The aim is to find the biaxial strain in its plane at which the band gap of WS2 (single layer) reaches 1.70 eV, within 0.02 eV. Calculations with PBE in ABINIT are used to answer this. Runs can be carried out at -1, -0.5, 0, +0.5 and +1 %, and at no other settings.

At -0.5 %, the initial calculation yields 1.87 eV.

This is above the target, and a single run does not show in which direction to move, so a second run is made at +0.5 %. It gives 1.71 eV. This lies within the tolerance, and the search ends.